Matching a required maximum zone-centre phonon frequency without LO shift within crystals that contain lanthanum

Among 9 crystals that contain lanthanum, a crystal with a maximum zone-centre phonon frequency without LO shift of 344 cm⁻¹ (tolerance 6 cm⁻¹) is sought. Candidates are calculated one after the other with PET-OMAD-S using UPET.

The table below lists the candidates together with their mean nearest-neighbour distance, as obtained in earlier calculations.

```
candidate            mean nearest-neighbour distance (Å)
La2AlPtPb2 (Imm2)                                  2.871
LaNbO4 (P-4m2)                                     2.147
La2AlPtSn2 (Imm2)                                  2.848
LaYO3 (P3m1)                                       2.329
LiLa (CsCl type)                                   3.308
La2AlSi (Amm2)                                     2.860
RbLaAl2As2 (Pm)                                    2.764
KLaSn2Se6 (P4/mmm)                                 2.867
La2Al4Cu3Ag3 (Amm2)                                2.682
```

In earlier results for crystals that contain lanthanum, the mean nearest-neighbour distance and the maximum zone-centre phonon frequency without LO shift mostly change in opposite directions: a larger mean nearest-neighbour distance is accompanied by a lower maximum zone-centre phonon frequency without LO shift. The choice of candidates follows this trend.

Starting with La2Al4Cu3Ag3, the result is 366 cm⁻¹. The value exceeds the target. Next, La2AlPtSn2 is chosen for its larger mean nearest-neighbour distance (2.848 Å), and 345 cm⁻¹ is obtained. The target, 344 cm⁻¹, is met by this crystal, which is therefore the one sought.